### Finding the share of In replaced by Ga at which AlIn4As3P2 (Cm) reaches a target mean nearest-neighbour distance

The aim of this numerical experiment is to find the share of In replaced by Ga at which the mean nearest-neighbour distance of AlIn4As3P2 (Cm) reaches 2.5154 Å, within 0.0060 Å, using PET-OMAD-S calculations in UPET 0.3.1. The setup permits computations at 0, 25, 50, 75 and 100 %, and no further settings are included in the series.

The first run, at 25 %, gives 2.4681 Å.

Because the value is too low and the direction of the change is not yet known, a second calculation is carried out at 50 %, giving 2.4361 Å.

The previous step led in the wrong direction. We therefore continue at 0 %, on the opposite side, where the result is 2.5120 Å.

This lies within the tolerance around the target of 2.5154 Å, so the search ends here after three runs.

The runs described above are listed in the table below in the order in which they were carried out.

| share replaced (%) | mean nearest-neighbour distance (Å) |
|---|---|
| 25 | 2.4681 |
| 50 | 2.4361 |
| 0 | 2.5120 |